Which biaxial strain in the (001) plane puts the band gap of ZnAl2SnN4 (Pm) at 2.255 eV, allowing 0.010 eV either way? Runs with HSE06@PBE in GPAW provide the answer. The geometries used here were relaxed in advance with r2SCAN. The calculations could be run only at -1, 0, +1 and +2 %.

We start at 0 %. The result is 2.206 eV.

The result lies below the target. A second run, at +2 %, is needed to find the direction. It yields 2.070 eV.

A straight line through the last two runs reaches the target at about -0.7 %. The nearest available setting is -1 %, which gives 2.261 eV.

The value falls within the tolerance. With three runs, the search is complete.

Here are all the runs, in the order they were carried out.

<table>
<tr><th>strain (%)</th><th>band gap (eV)</th></tr>
<tr><td>0</td><td>2.206</td></tr>
<tr><td>2</td><td>2.070</td></tr>
<tr><td>-1</td><td>2.261</td></tr>
</table>